The lattice parameter c of SiSn4C3 (Pmm2) should reach 14.349 Å, within 0.010 Å. The pressure needed for this is found by rVV10 calculations in the unnamed code. Results can be obtained for 0, 0.5, 1, 1.5 and 2 GPa, but not for intermediate or other settings.

A first run at 0.5 GPa gives 14.447 Å. The current value is too high, and pressure usually shortens the lattice parameters. The search therefore moves to 1 GPa, which yields 14.390 Å. By linear estimate from the last two runs, the target lies at about 1.36 GPa. The run at 1.5 GPa, the nearest setting available, gives 14.344 Å. This lies within the tolerance, and the search is complete.